## Finding the strain along [001] under uniaxial stress that gives ZrTiO4 (Cmmm) a target volume per atom

For ZrTiO4 (Cmmm), we seek the strain along [001] under uniaxial stress at which the volume per atom equals 11.21 Å³ within 0.01 Å³, using LDA calculations in the unnamed code. For reference, the available settings are -1.5, -0.75, 0, +0.75 and +1.5 %, and no others.

Starting at 0 %, the calculation gives 11.24 Å³.
A value that is too high calls for a change of setting, and stretching a crystal usually gives it more volume. The next choice is -1.5 %, with a result of 11.18 Å³.
The last two points define a straight line that meets the target at about -0.75 %. At -0.75 %, the closest available setting, the value is 11.21 Å³.
This falls within the tolerance, so the search is complete.

The table below lists every run described above, in the order in which they were made.

\begin{tabular}{lr}
\hline
strain (\%) & volume per atom (Å³) \\
\hline
0 & 11.24 \\
-1.5 & 11.18 \\
-0.75 & 11.21 \\
\hline
\end{tabular}